The target is a formation energy of -0.4629 eV/atom, with a tolerance of 0.0900 eV/atom, among 14 crystals that contain zinc. Each candidate is calculated separately with MACE-MPA-0 in MACE.

The volume per atom of each candidate is already known from earlier calculations:

\begin{tabular}{lr}
\hline
candidate & volume per atom (Å³) \\
\hline
ZnHg2Te3 (Imm2) & 34.468 \\
ZnCdSnO4 (Pmc2\_1) & 12.537 \\
ZnPb6Te7 (R-3m) & 33.596 \\
Ba4ZnCu2HgO8 (I4/mmm) & 18.488 \\
ZnRh2O4 (spinel) & 11.553 \\
ZnAs (Pbca) & 20.400 \\
ZnTe (P6\_422) & 26.574 \\
ZnGeO2 (P3m1) & 14.892 \\
La2ZnSnO6 (P4/mmm) & 13.235 \\
ZnCdO2 (P4/mmm) & 12.057 \\
Zn3CdHg2Se3S3 (Cm) & 25.043 \\
Ca3ZnO4 (P-6m2) & 15.604 \\
LiZn2Ag (Heusler) & 15.317 \\
MgZn3Te4 (Pmm2) & 31.027 \\
\hline
\end{tabular}

Among crystals that contain zinc, a larger volume per atom has mostly gone with a higher formation energy in earlier results, so the next candidate is chosen accordingly.

Starting with Ca3ZnO4, the calculated formation energy is -2.5939 eV/atom. Too low. The next candidate is ZnHg2Te3, whose volume per atom is larger at 34.468 Å³, and it gives -0.2849 eV/atom. Drawing a straight line through the last two results gives a volume per atom of roughly 33.014 Å³. The closest remaining match is ZnPb6Te7 at 33.596 Å³, with a result of -0.3800 eV/atom. This is close enough to -0.4629 eV/atom, and the search ends here after three runs.